# SnSe2 (P6_3mc): finding the biaxial strain in the (0001) plane that gives a wanted volume per atom

This entry tracks a search for the biaxial strain in the (0001) plane that brings the volume per atom of SnSe2 (P6_3mc) to 25.35 Å³, within 0.09 Å³, using MACE-MPA-0+D3(BJ) calculations in MACE. Bear in mind that we can only look at -4.5, -3, -1.5 and 0 %, since those are the settings for which runs can be done here.

A first calculation at 0 % yields 25.95 Å³.

The value so far is too high. Since stretching a crystal usually gives it more volume, the next setting to try is −3 %, which gives 24.76 Å³.

A straight line through the last two runs reaches the target at about −1.5 %. The nearest available setting is −1.5 %, which gives 25.38 Å³.

That is close enough to the target of 25.35 Å³, and the search ends.